# Reaching a wanted density in Ba3Ti2SnO9 (Amm2): a scan of the strain along [001] under uniaxial stress

Using PBE in VASP 6.6.1, we search for the strain along [001] under uniaxial stress that gives Ba3Ti2SnO9 (Amm2) a density of 6.17 g/cm³, within 0.01 g/cm³. The choice is limited to 0, +0.8, +1.6 and +2.4 %, because runs were possible only at these settings.

A first run at 0 % results in 6.29 g/cm³. Up to this point the value was too high. It is known that stretching a crystal usually lowers its density, so the search moved to +0.8 % and obtained 6.25 g/cm³. The last two runs give a linear estimate of about +2.40 %. The nearest setting to this is +2.4 %, where the result is 6.17 g/cm³. The difference from the target is within the tolerance, and the search was complete after three runs.